At what biaxial strain in the (001) plane does TiO2 (C2/m) reach a mean nearest-neighbour distance of 1.821 Å, within 0.002 Å? Calculations with LDA in CP2K can answer that, as follows. Of all the settings one might want, only -3, -1.5, 0, +1.5 and +3 % can actually be computed.

The first calculation is at 0 % and yields 1.837 Å. Here it helps to recall that stretching a crystal usually moves its atoms apart. The value is currently too high, so the next run uses -3 % and gives 1.814 Å.

The linear estimate from the last two runs is about -2.1 %. The nearest setting I can use is -1.5 %, and it gives 1.826 Å. No setting hits the target. The target of 1.821 Å lies between the results for -3 % and -1.5 %, which are neighbouring settings, but neither result is within tolerance. The closest is -1.5 %, with 1.826 Å. A straight line between the two results reaches the target at about -2.1 %.